### A search over share of Y replaced by Bi for a target lattice parameter a in YCuO2 (R-3m)

For YCuO2 (R-3m), we look for the share of Y replaced by Bi that gives a lattice parameter a of 3.6224 Å, accepting a deviation of 0.0100 Å. The runs are done with VASP 6.6.1 at the PBEsol level. Keep in mind that calculations are possible at 0, 33.3, 66.7 and 100 % and at no other settings.

The starting point is 0 %, with a result of 3.5113 Å. The first run used a setting at one end of the available range, and its result came out too low. Only settings on one side are left to try, so the next run uses 33.3 %. It gives 3.5614 Å. A straight line through the two latest points gives about 74 %. We run the nearest available setting, 66.7 %, and get 3.6272 Å. The target is reached within the tolerance after three runs, and the search is complete.